The goal is a mean nearest-neighbour distance of 1.895 Å for TaNbO5 (Cmcm), give or take 0.002 Å. The question is what pressure gets there. We use rSCAN calculations in VASP to find out. Runs were possible at a fixed set of settings only. These were 0, 2, 4 and 8 GPa.

At 8 GPa, the calculation gives 1.861 Å. The search tries 4 GPa next and gets 1.886 Å. The reason for this choice is simple. The value was too low, and pressure usually brings the atoms closer together. Draw a straight line through the last two points. It reaches the target near 2.6 GPa. At 2 GPa, the nearest option, the result is 1.895 Å. The target is reached, and the search ends after three runs.